Sought is the one among 8 crystals of space group R-3m whose band gap equals 2.519 eV within 0.100 eV. Each candidate is calculated in turn with PBE0 using VASP. The crystal structures were relaxed with PBEsol before these calculations. For each candidate, the table gives the known mean atomic mass.

```
candidate     mean atomic mass (u)
Pb2TeSe                      155.2
LiCoO2                        24.5
ZnNi3O4                       38.2
KCoO2                         32.5
CdPb3Se4                     131.2
AgAu3O2                      121.8
Sr3Zr2Nb2O12                  43.3
NaCoO2                        28.5
```

Guiding the choice is a trend seen in earlier results for crystals of space group R-3m: a higher mean atomic mass mostly goes with a smaller band gap.

Starting with CdPb3Se4, the calculation gives 1.377 eV. This is too low, so a crystal with a lower mean atomic mass comes next: AgAu3O2, whose mean atomic mass is 121.8 u. It gives 2.539 eV. Since the result falls within the tolerance of the target, this crystal is the answer and the search ends.